We want to find the thickness of a film with (10-10) faces at which Ir3W (P6_3/mmc) has a mean nearest-neighbour distance of 2.6793 Å, allowing 0.0030 Å either way. Each run is a calculation with r2SCAN+D3(BJ)-ATM in the unnamed plane-wave code. Runs are available at 4.8, 9.5, 14.3 and 19 Å and at no other settings.

We start at 9.5 Å and get 2.6596 Å.

This falls short of the target. To find out which way to move, we make a second run at 4.8 Å, which gives 2.6284 Å.

That was the wrong direction. Turning around, we try 19 Å and get 2.6854 Å.

Since 9.5 Å and 19 Å bracket the target, the next run goes in between, at 14.3 Å. The result is 2.6778 Å.

This is within the tolerance of the target, so the search ends here after four runs.

The table below lists every run described above, in the order in which it was made.

| thickness (Å) | mean nearest-neighbour distance (Å) |
|---|---|
| 9.5 | 2.6596 |
| 4.8 | 2.6284 |
| 19 | 2.6854 |
| 14.3 | 2.6778 |